The task is to identify, among 10 films with (11-20) faces that contain tellurium, a crystal whose band gap equals 0.657 eV within 0.060 eV. Calculations are performed with r2SCAN+rVV10 in the unnamed plane-wave code for one candidate at a time. For each candidate, the mean nearest-neighbour distance is already known from previous calculations, as the table shows.

```
candidate             crystal structure                     film  mean nearest-neighbour distance (Å)
ZnTe(11-20)                      P6_422                   11.4 Å                                 2.61
Zn4TeSe2S(11-20)                   P3m1                   10.0 Å                                 2.38
ZnInAsTe(11-20)                     R3m                    6.4 Å                                 2.52
Pb5Te3Se2(11-20)                   R-3m                    8.9 Å                                 2.96
CdPbTe2(11-20)                     R-3m                    4.5 Å                                 2.85
Sc2Tl5Bi3Te10(11-20)                  –  11 Å, Sc at the surface                                 3.02
HgZnTe2(11-20)                      R3m                   11.3 Å                                 2.66
BeCdTeSe(11-20)                    P3m1                   12.5 Å                                 2.36
MgZn2Te3(11-20)                    P3m1                    8.9 Å                                 2.62
Lu2Tl5Bi3Te10(11-20)                  –  11 Å, Lu at the surface                                 3.06
```

In earlier results for films with (11-20) faces that contain tellurium, those with a larger mean nearest-neighbour distance have mostly shown a smaller band gap, and the selection of candidates relies on this.

1. As the first candidate we take ZnTe(11-20). Its band gap comes out at 0.729 eV.
2. Because the last result is too high, we move to MgZn2Te3(11-20), whose mean nearest-neighbour distance of 2.62 Å is larger. The calculation yields 2.530 eV.
3. For MgZn2Te3(11-20) the result departs from the target instead of approaching it, so the mean nearest-neighbour distance cannot be all that matters. The search goes on from here. Since the result lies above the target, we turn to a crystal with a larger mean nearest-neighbour distance, namely Lu2Tl5Bi3Te10(11-20) at 3.06 Å. It gives 0.651 eV.

The search thus ends with Lu2Tl5Bi3Te10(11-20), whose value of 0.651 eV meets the target within the tolerance. It took three runs.